The task is to find, among 9 sheets that contain chlorine, one with an ionisation energy of 8.028 eV within 0.070 eV. Candidates are calculated one by one with LDA in Quantum ESPRESSO. Structural relaxation preceded these calculations and used PBE+D3(BJ). The band gap of each candidate is known from earlier calculations and is listed below.

```
candidate          form  band gap (eV)
PdPtCl4        2 layers          1.019
HfNCl      single layer          2.155
HfCdCl6    single layer          3.515
ZrNCl          2 layers          1.791
CaMgCl4        2 layers          5.016
ZrHfN2Cl2  single layer          2.060
AlClO          2 layers          5.566
YScCl6     single layer          4.009
CdCl2          5 layers          3.206
```

The search is guided by a trend seen in earlier results for sheets that contain chlorine: where the band gap is larger, the ionisation energy is mostly higher as well.

The calculation for PdPtCl4 comes first and yields 6.528 eV. The value is too low. With a larger band gap of 4.009 eV, YScCl6 is next and gives 8.396 eV. Drawing a straight line through the last two results gives a band gap of about 3.420 eV. HfCdCl6, with 3.515 eV, lies nearest and yields 8.131 eV. A straight line through the last two results puts the target at a band gap of about 3.323 eV. Of the crystals left, CdCl2 comes nearest (3.206 eV) and gives 8.087 eV. The result lies within the tolerance, so this crystal is the one sought. The search took four runs.